Which of 13 crystals of two elements has a basal-plane thermal expansion coefficient at 300 K of 13 ×10⁻⁶/K, within 1 ×10⁻⁶/K? The basal-plane thermal expansion coefficient at 300 K is calculated for one candidate at a time, with PET-OMAD-S in UPET.

For each candidate, the Debye temperature has already been calculated. These values are collected in the following table.

<table>
<tr><th>candidate</th><th>structure</th><th>elastic Debye temperature (K)</th></tr>
<tr><td>Si2Ge</td><td>P3m1</td><td>447.6</td></tr>
<tr><td>BaO</td><td>NiAs type</td><td>258.7</td></tr>
<tr><td>CdPt</td><td>WC type</td><td>230.4</td></tr>
<tr><td>WP</td><td>WC type</td><td>431.6</td></tr>
<tr><td>MgH2</td><td>rutile</td><td>701.6</td></tr>
<tr><td>SiC</td><td>wurtzite</td><td>1142.9</td></tr>
<tr><td>AlAs</td><td>wurtzite</td><td>361.4</td></tr>
<tr><td>PdTe</td><td>NiAs type</td><td>197.1</td></tr>
<tr><td>Hg2Pt</td><td>P4/mmm</td><td>166.2</td></tr>
<tr><td>PtPb</td><td>NiAs type</td><td>144.4</td></tr>
<tr><td>WC</td><td>WC type</td><td>610.5</td></tr>
<tr><td>BeCl2</td><td>P3_121</td><td>310.4</td></tr>
<tr><td>LiI</td><td>wurtzite</td><td>107.4</td></tr>
</table>

Among crystals of two elements, a higher Debye temperature has mostly been found together with a smaller basal-plane thermal expansion coefficient at 300 K in earlier results. The search makes use of this. For LiI, taken first, the result is 42 ×10⁻⁶/K. This is too high, so a crystal with a higher Debye temperature is chosen next: WC, with a Debye temperature of 610.5 K. It gives 4 ×10⁻⁶/K. The last two results indicate, by a linear estimate, a Debye temperature of roughly 491.3 K. Among those left, Si2Ge with 447.6 K is nearest, and its result is 3 ×10⁻⁶/K. The calculation for Si2Ge does not follow the rule of thumb, since it moved away from the target. The Debye temperature alone is therefore not decisive, and the search continues. Since the value lies below the target, CdPt follows, with its lower Debye temperature of 230.4 K. It yields 11 ×10⁻⁶/K. According to a straight line through the last two points, the target lies at a Debye temperature of about 176.1 K. The remaining candidate closest to this is Hg2Pt (166.2 K), giving 14 ×10⁻⁶/K. Since this is within the tolerance, this crystal is the one that was looked for.